Using VASP and r2SCAN+D4, the effective hole mass of 12 crystals of three elements is calculated candidate by candidate until one reaches 1.873 mₑ within 0.060 mₑ.

Here are the candidates together with their minimum direct gap, taken from earlier calculations.

```
candidate,structure,minimum direct gap (eV)
Al2Ga3N5,R3m,2.85
CdHgS2,P-4m2,0.63
Al2SbAs,P3m1,0.79
MgZn3O4,Pmc2_1,1.79
AgNO2,Imm2,1.74
InHO2,Pmn2_1,2.60
CsCN,Amm2,5.66
InBiTe3,R3m,1.12
La2Te2S,R-3m,1.53
ZnHgS2,P-4m2,0.94
BiSbTe3,P2/m,0.51
Zn2IN,P3m1,0.57
```

Among crystals of three elements, earlier results show that the effective hole mass is mostly larger where the minimum direct gap is larger. This rule guides the search.

We begin with Al2Ga3N5 and obtain 0.584 mₑ. To bring the value up, the next candidate has a larger minimum direct gap: CsCN (5.66 eV). It returns 1.914 mₑ. Here we have found the crystal in question, and no further run is needed.